Using r2SCAN in VASP 6.6.1, we seek the share of Al replaced by In for which the Debye temperature of AlP (zinc blende) comes to 303 K, allowing a tolerance of 10 K. Runs were possible at 0, 25, 50, 75 and 100 % and at no other settings, which limits the question to these points.

The first run, at 50 %, gives 395 K. The result lies above the target, and with only one run the direction is unknown, so a second run follows at 0 %, giving 570 K. The straight line through the two latest points crosses the target at about 76 %, and the nearest available setting, 75 %, yields 343 K. The direction was right, the distance not yet sufficient, so the next run at 100 % gives 305 K. The result falls within the tolerance, which ends the search after four runs.